Question: at which strain along [100] under uniaxial stress does the mean nearest-neighbour distance of Ga4SbAsP2 (Amm2) reach 2.460 Å, within 0.001 Å? Calculations with PBE in the unnamed plane-wave code are used to find out. The available settings are -3, -1.5, 0, +1.5 and +3 %, and no others can be run.

The first setting tried is 0 %, which gives 2.449 Å. Stretching a crystal usually moves its atoms apart. With the value too low, that points to +3 % as the next setting. Result: 2.460 Å. That is within the tolerance of the target, so the search stops here.